### Setting the mean nearest-neighbour distance of Fe7Co6Ni (P2/m) by variation of biaxial strain in the (001) plane

For Fe7Co6Ni (P2/m), the biaxial strain in the (001) plane was sought at which the mean nearest-neighbour distance equalled 2.4509 Å to within 0.0005 Å. The mean nearest-neighbour distance was calculated with PBE using the unnamed plane-wave code. Runs were possible only at the following settings: -1, -0.5, 0, +0.5 and +1 %.

At +0.5 %, the initial calculation yielded 2.4598 Å. The current value was too high, and because stretching a crystal usually moves its atoms apart, the search turned to the side this implied. At 0 % the result was 2.4592 Å. Although the previous step moved towards the target, it fell short, and a run at -1 % followed. The result was 2.4508 Å. As this was within the tolerance, the search stopped at that point. Exactly 2.4509 Å would be reached, by interpolation between the runs, at about -0.988 %.